Which of 13 crystals that contain lithium has a band gap of 1.929 eV, within 0.300 eV? Runs with PBE0@PBE in GPAW test one candidate at a time. The crystal structures were relaxed beforehand with PBEsol, a different method.

Each candidate's mean atomic mass is already available:

```
candidate         mean atomic mass (u)
Li8GeO6 (P6_3cm)                  14.9
Li6NbAsO8 (P2)                    21.1
Li2CdSiO4 (Pmm2)                  27.3
LiCl (rock salt)                  21.2
LiBr (wurtzite)                   43.4
BaLiAs (P-6m2)                    73.1
KLiTa2Se6 (R3)                    88.2
LiZnPS4 (I-4)                     33.1
LiF (wurtzite)                    13.0
Li2TaSbO6 (R3)                    41.3
LiAg3S2 (Ibam)                    65.8
Li3PS4 (I-42m)                    22.5
Li4ZrO4 (Cmcm)                    20.3
```

Earlier results for crystals that contain lithium show a trend. Those with a higher mean atomic mass mostly have a smaller band gap. This guides the choice of candidates.

1. Start with LiF. The run gives 10.642 eV.
2. This is too high. The next choice is KLiTa2Se6, whose mean atomic mass is higher, at 88.2 u. It gives 1.325 eV.
3. Below the target. Next candidate: BaLiAs, with a lower mean atomic mass of 73.1 u. Result: 1.869 eV.

The result is within the tolerance. This crystal is the answer. The search took three runs.